## Strain along [100] under uniaxial stress needed for a chosen density in TlCu2Se2 (I4/mmm)

Question: at which strain along [100] under uniaxial stress does the density of TlCu2Se2 (I4/mmm) reach 7.584 g/cm³, within 0.005 g/cm³? We answer this with PET-OMat-S calculations in UPET 0.3.1. Runs can be done at -1.5, 0, +1.5 and +3 % and nowhere else. Any answer has to come from one of these settings.

Starting point: 0 %. This gives 7.550 g/cm³. The search stands at a value that is too low. It is known that stretching a crystal usually lowers its density. Following that, the next setting is -1.5 %. It gives 7.585 g/cm³. That is within the tolerance of the target. The search ends here. For exactly 7.584 g/cm³, interpolation gives a setting of about -1.46 %.